### Matching the film height of InS (single layer) to a target by changing the share of In replaced by Ga

The aim is to find the share of In replaced by Ga at which InS (single layer) has a film height of 5.2 Å, to within 0.1 Å. Calculations use PBE in VASP 6.6.1. The choice of setting is limited to 0, 33.3, 50, 83.3 and 100 %.

A first calculation at 100 % yields 4.6 Å. The first run used a setting at one end of the range. Its result was too low. Only settings on one side remain, so the next run uses 50 %. It gives 4.9 Å.

From a straight line through the last two points, the target lies at about 0 %. The run at 0 % gives 5.2 Å. That is close enough to 5.2 Å. No further runs are needed.